# The thickness of a film with (110) faces at which AlAs (zinc blende) attains a chosen band gap

Using SIESTA with PBE+D3, we looked for the thickness of a film with (110) faces at which AlAs (zinc blende) attains a band gap of 0.227 eV, accepting results within 0.030 eV. All structures were taken from an earlier relaxation with PBEsol. Runs are available at 6, 10, 14.1 and 18.1 Å and at no other settings.

At 10 Å, the starting point, the result is 0.768 eV. The value lies above the target. With only one point we cannot tell the direction, so we tried 14.1 Å next and obtained 0.835 eV.

That step moved away from the target, so we turned around and tried 6 Å, which yields 0.246 eV. This meets the target of 0.227 eV within the tolerance, which concludes the search.